Among 13 crystals of space group C2/m that contain tungsten, we are looking for one whose longitudinal speed of sound is 3.962 km/s, to within 0.200 km/s. Each candidate is calculated in turn with PET-OMat-S in UPET 0.3.1. The mean atomic mass of the candidates is already available and is listed here.

```
candidate  mean atomic mass (u)
WMo7N8                    60.47
WMo5N6                    62.30
ZrWSn2Se8                 95.35
TaW4                     183.26
NbAl6W                    54.83
Ag3W5                    155.35
Na2Cu2WO6                 41.17
Ta2W3                    182.68
Ta3W2C5                   97.06
Ta2W2Mo3                 145.35
CrWB8                     32.23
TiTaWC3                   74.78
Hf2TaW2C5                 96.57
```

For crystals of space group C2/m that contain tungsten, earlier results point to an opposite trend: a higher mean atomic mass mostly means a lower longitudinal speed of sound. That trend guides our choice. Our first calculation is for TiTaWC3, with a result of 6.794 km/s. Too high. The next candidate should have a higher mean atomic mass, so we pick Ag3W5, with 155.35 u, and get 4.081 km/s. This crystal matches the target of 3.962 km/s, so the search ends after two runs.